**Which of the crystals of space group P4/mmm meets a target maximum zone-centre phonon frequency without LO shift**

Target: a maximum zone-centre phonon frequency without LO shift of 257 cm⁻¹, within 10 cm⁻¹. Candidates: 9 crystals of space group P4/mmm. Method: PET-OMat-S in UPET, one calculation per candidate. From previous calculations, the volume per atom of every candidate is known. The table lists them.

```
candidate   volume per atom (Å³)
Co2AgIr                    13.65
TiAlC2                     10.01
TiAl5Cu                    16.00
CaHfAg2Sn4                 23.20
FeCoNi6                    10.90
AlCu2Mo                    13.33
TiTa2Mo3                   16.53
Mn2CoNi                    12.05
FeSi2                      12.52
```

Earlier results for crystals of space group P4/mmm show that those with a larger volume per atom mostly have a lower maximum zone-centre phonon frequency without LO shift, which helps guide the choice.

First up is TiAl5Cu, which gives 336 cm⁻¹. The result is above the target. Moving to a larger volume per atom, we try TiTa2Mo3 (16.53 Å³), which gives 255 cm⁻¹. That is a match, which ends the search after two runs.